# Searching films with (10-10) faces that contain tellurium for a given ionisation energy

Which of 9 films with (10-10) faces that contain tellurium has an ionisation energy of 5.650 eV, to within 0.040 eV? We calculate the ionisation energy for one candidate at a time, using HSE06@PBE in GPAW. The calculations were done on structures relaxed beforehand with a separate method, PBEsol.

The table below lists, for each candidate, the band gap obtained in earlier calculations.

```
candidate	crystal structure	film	band gap (eV)
Cd3Te2S(10-10)	–	12 Å, S at the surface	1.8
Cd3Te2Se(10-10)	–	12 Å, Se at the surface	1.9
Cd3TeSe2(10-10)	–	11 Å, Te at the surface	1.5
Zn2TeS(10-10)	–	7 Å, S at the surface	2.8
HgTe(10-10)	P3_121	6.5 Å	1.0
Zn3Te2S(10-10)	–	11 Å, S at the surface	2.3
MgTe(10-10)	wurtzite	15.8 Å	3.2
Zn2TeSe(10-10)	–	7 Å, Se at the surface	2.8
Zn4TeSe3(10-10)	–	14 Å, Te at the surface	1.9
```

Among films with (10-10) faces that contain tellurium, earlier results show that a larger band gap mostly goes with a higher ionisation energy. This trend helps us decide which candidate to try next.

Beginning with Zn2TeS(10-10), we find 6.403 eV. This is too high, so we turn to a crystal with a smaller band gap: Cd3TeSe2(10-10), whose band gap is 1.5 eV. It gives 5.516 eV. The straight line through the two latest results meets the target at a band gap of about 1.7 eV. Among the remaining crystals Cd3Te2S(10-10), with 1.8 eV, is closest, and its result is 5.946 eV. We now check whether any candidate remains worth computing. The results collected so far, interpreted through the rule that guided the search, indicate that the wanted crystal has a band gap between 1.5 eV and 1.8 eV. Among the untried candidates there is none with a band gap in that range, so the search for 5.650 eV ends here after three runs. The closest value we reached was 5.516 eV, belonging to Cd3TeSe2(10-10).